Which of 15 crystals of 5 elements has a Young's modulus of 130.66 GPa, within 10.00 GPa? The Young's modulus is calculated with PET-OMat-S in UPET, one candidate at a time. The table below lists the volume per atom of every candidate, taken from earlier calculations.

```
candidate       structure  volume per atom (Å³)
Zr4Pd3PtSi2Ge2         Pm                  17.0
ZrWSn2Se4S4          C2/m                  26.1
Hf4TiCrC2N4          Amm2                  11.3
Ba2Ca2HgPd3O8      P4/mmm                  16.6
ZrTi2TaSi6Ge2          C2                  15.4
Li2AlInW4O16           C2                  11.4
Ga5InSb2AsP3           Pm                  25.1
AlGa10InSb8As4         P1                  28.3
ZrHfTiCN2            Amm2                  11.5
Ga4Ag2As2Se3S          C2                  24.6
Mg2ZnCd4HgTe8        Imm2                  35.1
Mg3Cd4HgSe4S4        P3m1                  26.9
Zr4Pd3PtSiGe3          Pm                  17.2
BeCu2GeTe2Se2          C2                  23.4
Y2ScAlIn4N8          P3m1                  15.8
```

The choice is guided by earlier results for crystals of 5 elements, in which a larger volume per atom mostly comes with a lower Young's modulus.

Our first choice is Mg3Cd4HgSe4S4, and its Young's modulus is 43.62 GPa. Too low. A smaller volume per atom should help, so the next candidate is BeCu2GeTe2Se2, with a volume per atom of 23.4 Å³. It gives 71.40 GPa. A straight line through the last two results puts the target at a volume per atom of about 15.9 Å³. Among the remaining candidates, Y2ScAlIn4N8 comes nearest, with 15.8 Å³, and gives 124.24 GPa. No further crystals need to be checked, since this one is within the tolerance of the target.